Screening of crystals of space group P6_3mc for a chosen elastic constant C33

To find which of 10 crystals of space group P6_3mc has an elastic constant C33 of 212 GPa within 8 GPa, I calculated the candidates one by one using UPET at the PET-OMat-S+D3(BJ) level.

Earlier calculations provide the following values of the formation energy for the candidates.

| candidate | formation energy (eV/atom) |
|---|---|
| ZnPbTe2 | −0.175 |
| NbGaC2 | 0.420 |
| In2SbI | −0.134 |
| NbInC2 | 0.604 |
| VInC2 | 0.712 |
| GaSe | −0.557 |
| In3As2P | −0.163 |
| GeSeS | −0.237 |
| Al2SeS | −0.773 |
| In2SeS | −0.540 |

Earlier results for crystals of space group P6_3mc show that those with a higher formation energy mostly have a higher elastic constant C33, and I used this to guide the choice.

I began with In2SbI, which gave 36 GPa.

As the result was below the target, the next candidate needed a higher formation energy. VInC2, with 0.712 eV/atom, gave 242 GPa.

A straight line through the last two results put the target at a formation energy of about 0.589 eV/atom. Of the remaining candidates, NbInC2 came nearest (0.604 eV/atom) and gave 212 GPa.

With this result inside the tolerance, this crystal is the one sought, found after three runs.